At what share of Pd replaced by Au does the lattice parameter a of SrPd2Ge2 (I4/mmm) reach 6.35 Å, to within 0.01 Å? This is answered with a series of r2SCAN calculations in VASP. Calculations can be carried out only at 0, 25, 50, 75 and 100 %, so any answer is restricted to these settings.

The first run, at 75 %, gives 6.39 Å. The value is above the target. With only one point, the direction is not yet known, so the next run is at 25 %, giving 6.28 Å. The last two runs, joined by a straight line, point to about 57 %. Running at the nearest available setting, 50 %, gives 6.35 Å. The result is close enough to 6.35 Å, and the search stops here after three runs.